# Search over biaxial strain in the (001) plane for a chosen Poisson's ratio of Si2GeSn (P-4m2)

For Si2GeSn (P-4m2) I look for the biaxial strain in the (001) plane that brings the Poisson's ratio to 0.2395, give or take 0.0020, using PBEsol in Quantum ESPRESSO 7.5. Runs are possible at -2, -1, 0, +1 and +2 % only, so I have to work with those points.

Run 1, at +1 %, gives 0.2226.

The value is below the target, but one point is not enough to know which way to go. At -1 % I get 0.2406.

That is within the tolerance, so I stop here after two runs.